This search asks which of 12 crystals of space group Fd-3m reaches a Debye temperature of 109 K, with a tolerance of 10 K. The calculations use MACE-MPA-0 in MACE and treat the candidates one by one.

We can draw on earlier calculations here, since they give the volume per atom of every candidate. The table that follows summarizes them.

```
candidate  volume per atom (Å³)
Hf3N4                    13.124
CoRh                     13.008
In3O4                    14.899
Lu2Sn2O7                 12.535
Lu2Si2O7                  9.892
CsAlSe2                  39.781
TiNbN2                   10.188
Hg2Ir2O7                 12.689
MgNiO2                    9.672
NaTa2O6                  16.718
Ta2Cd2O7                 13.264
Lu2Ge2O7                 10.998
```

To choose among the candidates, we rely on earlier results for crystals of space group Fd-3m. In those, a larger volume per atom has mostly been accompanied by a lower Debye temperature.

Our first choice is TiNbN2. Its Debye temperature turns out to be 663 K.

To bring the value down toward the target, we pick a crystal with a larger volume per atom, namely CsAlSe2 with 39.781 Å³. It yields 107 K.

That is close enough to 109 K, which makes this crystal the one we wanted. We needed two runs to find it.